Search log for Co7Cu (C2/m): which strain along [001] under uniaxial stress gives a uniaxial stress of 0.9 GPa, with a tolerance of 0.2 GPa? Each point is a MACE-MPA-0 calculation in MACE 0.3.16. Available settings for the runs: -1, -0.5, +0.5 and +1 %, and no others.

Run 1, at +1 %, comes out at 1.6 GPa.

With the value too high and the fact that more stretching needs more tensile stress, +0.5 % is the next setting to run. It yields 0.8 GPa.

Close enough to 0.9 GPa. Done after two runs.

Between the runs, interpolation places the exact target of 0.9 GPa at about +0.562 %.